Among 12 crystals that contain selenium, is there one whose formation energy comes to -0.483 eV/atom, within 0.040 eV/atom? The formation energy of each candidate is worked out in turn, using PET-OMat-S in UPET.

The candidates and their known values of mean atomic mass are these:

| candidate | structure | mean atomic mass (u) |
|---|---|---|
| Pb5Te3Se2 | R-3m | 157.7 |
| Cd3HgTe3Se | R3m | 124.9 |
| Mn2TeSe | P3m1 | 79.1 |
| Y2ZnSe4 | spinel | 79.9 |
| SnPb2Se2S | I4mm | 120.5 |
| Cd5SnSe4S2 | P3m1 | 88.4 |
| Zn6Cd2TeSeS6 | Pm | 63.5 |
| MgCdTeSe | Pmm2 | 85.8 |
| MgZn3Se4 | P-4m2 | 67.0 |
| Mg4TeSeS2 | P-4m2 | 46.0 |
| Sn5TeSe4 | C2/m | 103.7 |
| Sb2As2Te4SeS | Imm2 | 101.5 |

For crystals that contain selenium, past results indicate that the mean atomic mass and the formation energy tend to rise together. A higher mean atomic mass therefore points to a higher formation energy, which informs the next choice.

1. We start with Y2ZnSe4, which gives -1.523 eV/atom.
2. Too low, so we turn to a higher mean atomic mass, choosing Pb5Te3Se2 (157.7 u), which gives -0.468 eV/atom.

This crystal is the one the search set out to find.